Objective: identify which of 16 crystals of space group I4/mcm has a transverse speed of sound of 2.573 km/s, within 0.100 km/s. The transverse speed of sound is calculated with PBEsol in the unnamed plane-wave code, one candidate at a time.

Known volumes per atom of the candidates, from earlier calculations, are as follows.

| candidate | volume per atom (Å³) |
|---|---|
| SrTiO3 | 11.76 |
| KInS2 | 24.75 |
| Nb2Ni | 15.24 |
| Al5Co | 15.24 |
| InTlTe2 | 31.48 |
| Ti5AlSb2 | 17.36 |
| V2Co | 12.20 |
| CsInS2 | 29.25 |
| RbInS2 | 26.65 |
| Th2GaH4 | 12.86 |
| Na2Zn | 25.79 |
| VMo4Si2Ge | 14.01 |
| Ba3AlO5 | 16.40 |
| FeBi2 | 22.19 |
| Ba3GaO5 | 16.66 |
| Th2Pd | 25.48 |

Earlier results for crystals of space group I4/mcm show that a larger volume per atom mostly goes with a lower transverse speed of sound. This guides the choice among crystals of space group I4/mcm.

The search starts with Ba3GaO5, which gives 2.316 km/s.

The last value is too low. Moving to a smaller volume per atom, the next candidate is Nb2Ni, with 15.24 Å³. It gives 2.714 km/s.

Since the value exceeds the target, Ba3AlO5 is chosen next for its larger volume per atom of 16.40 Å³. Result: 2.550 km/s.

This crystal is the one sought. The search is complete.